## A search among crystals of space group Pm for a prescribed volume per atom

Objective: one of 15 crystals of space group Pm with a volume per atom of 27.818 Å³, to within 0.700 Å³. Method: PET-OMAD-S in UPET, one candidate per run.

Known values of mean atomic mass for all candidates are as follows.

```
candidate      mean atomic mass (u)
Al2In2CdHgO8                   51.8
SiGe5Sn2                       78.6
Al3In3Sb5N                     87.4
Ni4SiGe3                       60.1
TaVSe5                         89.5
Zr3HfSi4                       70.6
Zr3TiSi4                       54.2
AlGa3Sb3P                      79.1
Ga5InAs4P2                     68.8
ZrSi7C8                        24.0
Si6GeC                         31.6
Cu6SbAsS8                      52.2
AlGaIn6Sb4As4                  98.3
In4As2PN                       81.8
Zr3Hf5C2N6                     79.6
```

Earlier results for crystals of space group Pm show that a higher mean atomic mass mostly accompanies a larger volume per atom. This trend guides the choice of candidates.

1. Starting with AlGaIn6Sb4As4, the volume per atom is 29.887 Å³.
2. This is above the target, so the next candidate has a lower mean atomic mass: TaVSe5, with a mean atomic mass of 89.5 u. It gives 28.037 Å³.

This crystal meets the criterion. The search ends after two runs.